At what biaxial strain in the (001) plane does the volume per atom of In4Te2SeS (I-4m2) come to 28.19 Å³, within 0.09 Å³? Calculations with PET-MAD-S 1.6 in UPET 0.3.1 provide the answer. I could run the calculations only at the following settings: 0, +1.5, +3 and +4.5 %.

The starting point was +1.5 %, where the value came out as 27.63 Å³.
It is known that stretching a crystal usually gives it more volume. Because the current value was too low, this pointed to +3 % as the next setting, and the run there gave 28.19 Å³.
Since this value lies within the tolerance, no further runs were needed, and the search took two runs in total.